**Searching among crystals that contain gallium for a target formation energy**

Among 14 crystals that contain gallium, we look for a formation energy of -0.72 eV/atom, within 0.05 eV/atom, by computing one candidate at a time with PBEsol in VASP 6.6.1.

The table below gives the mean nearest-neighbour distance of every candidate from earlier calculations.

```
candidate	structure	mean nearest-neighbour distance (Å)
Al2GaSbAs2N2	P3m1	2.1144
Ti2GaB	P6_3/mmc	2.3397
Sc2GaBN4	Imm2	1.8133
BaZrGa6	P4/mmm	2.9465
Y3Al4GaO12	R3	1.9339
GaAlP2	P-4m2	2.3617
Ga4InBi3P2	R3m	2.5267
GaAgTe2	Ima2	2.6436
Al5GaN6	P3m1	1.8972
MnGaFe2	Heusler	2.4288
ScGa2InN4	Pm	1.9860
GaCu2BSe4	I-4	2.2002
Al2Ga4As3P3	C2	2.3851
Ca3Ga	Fm-3m	3.3579
```

We select candidates using earlier results for crystals that contain gallium, in which a larger mean nearest-neighbour distance mostly accompanies a higher formation energy. We start with Ti2GaB and obtain a formation energy of -0.44 eV/atom. Since the result is too high, the next candidate has a smaller mean nearest-neighbour distance. GaCu2BSe4 (2.2002 Å) gives -0.29 eV/atom. With GaCu2BSe4, the value moves the wrong way, which shows that factors besides the mean nearest-neighbour distance matter. We proceed with further candidates. To bring the value down, we move to Y3Al4GaO12, which has a smaller mean nearest-neighbour distance (1.9339 Å). Its result is -3.17 eV/atom. A linear estimate from the last two results places the target near a mean nearest-neighbour distance of 2.1604 Å. The nearest remaining candidate, Al2GaSbAs2N2 with 2.1144 Å, yields -0.07 eV/atom. From a straight line through the two most recent results, the target corresponds to a mean nearest-neighbour distance of about 2.0766 Å. The closest remaining crystal is ScGa2InN4 (1.9860 Å), with a result of -0.71 eV/atom. The crystal thus meets the target of -0.72 eV/atom, and no further candidate is needed.